Finding the pressure that gives SiGe2C (P3m1) its wanted mean nearest-neighbour distance

For SiGe2C (P3m1), we search for the pressure that yields a mean nearest-neighbour distance of 2.063 Å within 0.004 Å, running PET-OMat-S calculations in UPET. Only the settings 0, 4, 8, 12 and 16 GPa enter the calculations, so the answer must come from among them.

We begin at 0 GPa and obtain 2.149 Å. The value so far is too high. Since pressure usually brings the atoms closer together, the search moves to 4 GPa, which gives 2.122 Å. From the last two runs, a linear estimate gives about 12.7 GPa. The nearest setting we can use is 12 GPa, which yields 2.080 Å. Drawing a straight line through the two latest results puts the target near 15.2 GPa. At 16 GPa, the closest setting on offer, the result is 2.064 Å. The value now falls within the tolerance, which ends the search after four runs.